This exercise finds the biaxial strain in the (0001) plane giving VWS4 (P-3m1) an in-plane stress of 5.3 GPa, within 0.5 GPa. All runs are PBE+D3(BJ) calculations in VASP 6.6.1. The calculations can be set up for the following settings and no others: -2, -1, +1 and +2 %.

We start at -1 % and obtain -2.7 GPa. It is known that more stretching needs more tensile stress. The value so far is too low, so the next run uses +2 %, with a result of 5.0 GPa. The result lies within the tolerance, and the target of 5.3 GPa is met after two runs.